**Films with (110) faces that contain nickel: selection by work function**

Which of 11 films with (110) faces that contain nickel has a work function of 4.82 eV, within 0.05 eV? Candidates are calculated one by one with r2SCAN in VASP. Earlier calculations supply mean nearest-neighbour distance for all candidates, listed below.

```
candidate       crystal structure    film  mean nearest-neighbour distance (Å)
NiW(110)                   P4/mmm   9.3 Å                               2.5525
HfNiSn(110)          half-Heusler   8.6 Å                               2.5389
Li2InNi(110)                F-43m   4.3 Å                               2.5410
InNi(110)               CsCl type   8.8 Å                               2.6412
Mg4Ni3(110)                  C2/m  11.4 Å                               2.4718
BeNi(110)               CsCl type   5.5 Å                               2.2163
Al3NiPtRh(110)               P4mm   6.2 Å                               2.5070
AlGaNi2(110)              Heusler   8.1 Å                               2.4331
Al2CoNi(110)               P4/mmm   4.0 Å                               2.4493
AlNiCu(110)                  I4mm   8.2 Å                               2.4140
NbAlNi2(110)              Heusler   6.3 Å                               2.4937
```

The choice follows a trend seen before in films with (110) faces that contain nickel. A larger mean nearest-neighbour distance there mostly means a smaller work function. Run 1, AlNiCu(110): 4.90 eV. The result is above target, so AlGaNi2(110), with a larger mean nearest-neighbour distance of 2.4331 Å, is next. It gives 4.82 eV. The result is close enough to 4.82 eV, so this crystal is the one. Search finished.